At which strain along [010] under uniaxial stress does the density of Nb12Al3In (Pmmm) come to 7.917 g/cm³, to within 0.005 g/cm³? Calculations with PBEsol in VASP are used to find out. Permitted settings for the runs: -1.5, -0.75, 0, +0.75 and +1.5 %.

At +1.5 %, the calculated value is 7.820 g/cm³. So far the value is too low. It is known that stretching a crystal usually lowers its density. The next setting is therefore 0 %, which gives 7.873 g/cm³. A linear estimate from the last two points puts the target near -1.25 %. The run at -1.5 %, the closest available setting, gives 7.914 g/cm³. This is within the tolerance, and the search ends.